The question is which pressure brings the lattice parameter a of SrO (CsCl type) to 3.024 Å, with a tolerance of 0.007 Å. It is answered with HSE06 calculations in VASP. The available settings are limited to 0, 5, 10, 15 and 20 GPa.

At 0 GPa, the first calculation gives 3.108 Å. So far the result is too high. It is known that pressure usually shortens the lattice parameters. This points to 5 GPa as the next setting, and it gives 3.061 Å. The last two runs define a straight line that meets the target at about 8.9 GPa. Running at the nearest available setting, 10 GPa, gives 3.023 Å. This is within the tolerance, and the search ends here.